At which biaxial strain in the (0001) plane does GaInP2 (P3m1) have a maximum zone-centre phonon frequency without LO shift of 342.62 cm⁻¹, within 0.50 cm⁻¹? Calculations with PET-OMat-S in UPET 0.3.1 provide the answer. The calculations can only be run at the following settings: -1.6, -0.8, 0, +0.8 and +1.6 %.

Our first run is at 0 %. It gives 341.08 cm⁻¹. The result is too low, but from one point we cannot yet see the direction. A second run at -1.6 % gives 345.20 cm⁻¹. A linear estimate based on the last two runs places the target at roughly -0.60 %. At -0.8 %, the closest setting we can use, the result is 342.30 cm⁻¹. This agrees with the target within the tolerance, which concludes the search.